At which pressure does the maximum zone-centre phonon frequency without LO shift of Mg2CdAg (Heusler) come to 254.31 cm⁻¹, within 2.00 cm⁻¹? Calculations with WC, carried out in SIESTA, are used to answer this. A run may be performed at each of the settings 0, 2, 4 and 8 GPa, but at no other setting.

Starting at 4 GPa, the calculation gives 260.57 cm⁻¹. The value is too high, but the direction in which to move is not yet known. A second run is therefore made at 0 GPa, giving 246.90 cm⁻¹. The straight line through the two most recent results meets the target at roughly 2.2 GPa. At 2 GPa, the nearest setting available, the result is 255.23 cm⁻¹. This lies within the tolerance of the target value, and no further runs are needed.